This report tracks a search: we vary the strain along [010] under uniaxial stress for MgCd2SnO4 (Amm2) until its band gap reaches 0.56 eV within 0.01 eV, calculating with PBE+D3(BJ) in Quantum ESPRESSO 7.5. At present the workflow accepts just the settings -2, -1, 0, +1 and +2 %.

The first run, at -1 %, gives 0.60 eV. We are above the target, but one result cannot show the direction. A second run at +1 % gives 0.67 eV.

Drawing a straight line through the last two results, we expect the target at about -2.1 %. The closest setting we can use is -2 %, which gives 0.56 eV. The result matches 0.56 eV within the tolerance, and the search stops after three runs.

The table below lists all runs described above, in the order in which we made them.

| strain (%) | band gap (eV) |
|---|---|
| -1 | 0.60 |
| 1 | 0.67 |
| -2 | 0.56 |